At which thickness of a film with (11-20) faces does the mean nearest-neighbour distance of TaN (WC type) come to 2.1090 Å, within 0.0020 Å? The search answers this with SevenNet-0 calculations in SevenNet 0.13.0. Calculations are available only at 4.4, 5.9, 7.3 and 8.8 Å.

The search starts at 8.8 Å. The result is 2.1397 Å. The first run used an extreme setting. Its value was too high. Only settings on one side remain. The next run uses 7.3 Å. It gives 2.1334 Å. The last step went the right way but not far enough. The next run is at 4.4 Å, further on. It gives 2.1077 Å. This is within the tolerance. The search ends here.